At which strain along [110] under uniaxial stress does the uniaxial stress of K2S (antifluorite) reach -0.38 GPa, within 0.04 GPa? I answered this with PBEsol calculations in Quantum ESPRESSO. Runs are possible at -1.5, -0.75, +0.75 and +1.5 % and at no other settings.

The first run, at +0.75 %, gives 0.19 GPa. The result so far is too high. Since more stretching needs more tensile stress, I moved to -0.75 %, which gives -0.19 GPa. The linear estimate from the last two points is about -1.50 %. I ran the closest available setting, -1.5 %, and got -0.38 GPa. The target of -0.38 GPa is met within the tolerance, and the search stops.